Calculations with PBE in FLEUR MaX-R8.1 are used to locate the pressure at which the maximum atomic spin moment of MnPd (C2/m) equals 3.36 μB to within 0.01 μB. Crystal structures were taken from earlier PBEsol relaxations. Runs are available only at 0, 3, 6 and 12 GPa.

Run 1 at 0 GPa: 3.56 μB. The starting run, at the edge of the range, returned a value above the target. This leaves settings on a single side. The run with 3 GPa follows and yields 3.51 μB.

From the last two runs, a straight line places the target at roughly 12.0 GPa, so the nearest available setting, 12 GPa, is run next and gives 3.36 μB. This meets the target of 3.36 μB within the allowed deviation. No further runs are needed.